# The formation energy of crystals that contain antimony: a targeted search

The question addressed here is which of 11 crystals that contain antimony has a formation energy of 0.16 eV/atom, within 0.01 eV/atom. The formation energy is calculated with RPBE in VASP 6.6.1, one candidate at a time.

Earlier calculations provide the volume per atom for each candidate, as given in the following table.

```
candidate           volume per atom (Å³)
GaInSbP (P3m1)                    29.293
GaBSbP (P3m1)                     20.113
Ag2AuSb (P3m1)                    21.162
Al2GaInSb4 (P-4m2)                32.572
Zn3Sb2P4 (P-43m)                  24.962
AlSb (zinc blende)                30.985
Al2GaBiSb4 (P-4m2)                34.434
BaMg2Sb2 (P-3m1)                  34.158
AlBSbP (P3m1)                     20.202
AlGaSbN (P-6m2)                   21.553
GaInSb2 (P-4m2)                   34.387
```

The choice is guided by earlier results for crystals that contain antimony, in which those with a larger volume per atom mostly have a lower formation energy.

The first candidate is GaInSbP, whose formation energy comes out as −0.08 eV/atom. This is too low, so a crystal with a smaller volume per atom is taken next: Zn3Sb2P4, whose volume per atom is 24.962 Å³. It gives 0.16 eV/atom. This identifies the crystal sought, after two runs.